The task is to find, among 12 films with (110) faces that contain nitrogen, a crystal whose ionisation energy is 3.3 eV within 0.1 eV. We use r2SCAN in VASP 6.6.1 and calculate one candidate after the other. Before these calculations, all structures were relaxed with PBEsol.

From earlier calculations we already know the band gap of every candidate. Here they are:

```
candidate,crystal structure,film,band gap (eV)
YScIn2N4(110),–,"9 Å, Y at the surface",0.244
AlB2N3(110),–,"8 Å, Al at the surface",0.334
Al3P2N(110),–,"12 Å, N at the surface",1.006
ScAlN2(110),P4/mmm,10.7 Å,1.730
MgSiN2(110),–,"10 Å, Mg at the surface",3.141
AlN(110),zinc blende,6.2 Å,2.971
Al5B2N7(110),–,"11 Å, B at the surface",1.740
Sc3Al2N5(110),C2/m,11.6 Å,0.881
Sc4AlN5(110),I4/mmm,4.4 Å,1.173
InAlN2(110),I-42d,10.0 Å,1.375
NaPN2(110),I-42d,8.8 Å,3.367
Sc2GaN3(110),I4/mmm,8.8 Å,1.498
```

Earlier results for films with (110) faces that contain nitrogen show that those with a larger band gap mostly have a higher ionisation energy. We use this to guide the choice.

We start with MgSiN2(110). Its ionisation energy is 5.5 eV. Too high. Next is Sc4AlN5(110), whose band gap is smaller, at 1.173 eV. Its result is 3.5 eV. From a linear estimate based on the last two runs, the target should lie at a band gap near 0.976 eV. The closest candidate left is Al3P2N(110), with 1.006 eV. Its result is 4.9 eV. Al3P2N(110) does not follow the rule of thumb and moves us away from the target. The band gap is only a rough guide, so we carry on. Since we are above the target, we move to a smaller band gap and try YScIn2N4(110), with a band gap of 0.244 eV. This gives 3.3 eV. The result is within the tolerance, and this crystal is the one the search was after.